The question is which biaxial strain in the (0001) plane gives Al3In2N5 (R-3m) a volume per atom of 9.968 Å³, within a tolerance of 0.030 Å³. Each step is a calculation with PET-OMAD-S, carried out in UPET. Because runs can only be performed at -1.2, 0, +1.2 and +2.4 %, the question comes down to choosing among these settings.

To begin with, a run at +2.4 % gives 10.379 Å³. It is known that stretching a crystal usually gives it more volume. Since the value found so far is too high, the search shifts accordingly to +1.2 %, where the result is 10.170 Å³. On a linear estimate, the target lies at about 0.0 %. The nearest setting that can be used is 0 %, and it gives 9.960 Å³. The run at 0 % gives 9.960 Å³, close enough to 9.968 Å³. The search is complete.